Calculations with LDA in CP2K 2026.2 are used to find out which biaxial strain in the (001) plane brings the density of Sn4Pb2Te3Se3 (P2/m) to 7.468 g/cm³, to within 0.020 g/cm³. No settings other than -3.6, -2.4, -1.2 and 0 % can be used in the calculations.

The value at −1.2 %, the first setting tried, is 7.419 g/cm³.

At this stage the value is too low. Since stretching a crystal usually lowers its density, the search moved to −2.4 %, and the calculation there gave 7.503 g/cm³.

The target of 7.468 g/cm³ lies between the results for −2.4 % and −1.2 %, which are neighbouring settings, but neither result is within the tolerance. The closest is −2.4 %, with 7.503 g/cm³. A straight line between the two results reaches the target at about −1.9 %.